The task is to find the biaxial strain in the (010) plane that puts the maximum zone-centre phonon frequency without LO shift of BN (Fmm2) at 1144 cm⁻¹, with a tolerance of 10 cm⁻¹. We calculate with rev-vdW-DF2, using VASP 6.6.1. The available settings are 0, +1.5, +3 and +4.5 %. There are no runs at any other setting.

First run, at 0 %: 1342 cm⁻¹.

We started at one end of the settings and landed too high. So the search continues on the only side left, with +3 %, giving 1183 cm⁻¹.

Same direction, one step further: +4.5 %, with 1109 cm⁻¹.

Between +3 % and +4.5 % there is no further setting, and the target of 1144 cm⁻¹ lies between their results. Neither is close enough. The nearest is +4.5 % with 1109 cm⁻¹, and a straight line through the two results crosses 1144 cm⁻¹ at about +3.8 %.

Written out in one place, the runs above in the order they were made:

| strain (%) | max. phonon at Γ, no LO shift (cm⁻¹) |
|---|---|
| 0 | 1342 |
| 3 | 1183 |
| 4.5 | 1109 |